We want to know at which share of Cd replaced by Ba the mean nearest-neighbour distance of CdO (rock salt) comes to 2.61 Å, allowing 0.02 Å either way. PET-OMAD-S calculations in UPET 0.3.1 will tell us. The settings you can choose from are 0, 25, 50, 75 and 100 %, and nothing in between can be run.

Our first run is at 75 %. The result is 2.68 Å. This value is above the target. With only one point, the direction is not yet clear, so we try 25 % next and get 2.47 Å. Drawing a straight line through the last two results, we expect the target at about 58 %. We run at the closest available setting, 50 %, and get 2.56 Å. No setting reaches the target. The neighbouring settings 50 % and 75 % give results on either side of 2.61 Å, but neither is within the tolerance. The closest is 50 %, with 2.56 Å. A straight line between the two results reaches 2.61 Å at about 60 %.